Selecting from crystals with the zinc-blende structure by lattice parameter a

The task is to find which of 14 crystals with the zinc-blende structure has a lattice parameter a of 5.989 Å, within 0.070 Å. The lattice parameter a is calculated for one candidate at a time, with SevenNet-0 in SevenNet 0.13.0.

What we know beforehand is the mean atomic mass of every candidate, listed here:

```
candidate,mean atomic mass (u)
BAs,42.87
AlAs,50.95
AlN,20.49
GaSi,48.90
InAs,94.87
HgS,116.33
GaAs,72.32
TaN,97.48
GaP,50.35
ScN,29.48
GeSn,95.67
ZnSe,72.18
MgSe,51.64
BeO,12.51
```

Since earlier results for crystals with the zinc-blende structure show that a higher mean atomic mass mostly comes with a larger lattice parameter a, we choose the next candidate with this in mind.

The first candidate is BeO, whose lattice parameter a comes out at 3.823 Å. Since the result is below the target, we turn to a crystal with a higher mean atomic mass, namely TaN (97.48 u). It gives 4.762 Å. That is too low, so the next candidate should have a higher mean atomic mass: HgS, with 116.33 u, which gives 6.011 Å. The search is thus finished after three runs, since this crystal is the one we set out to find.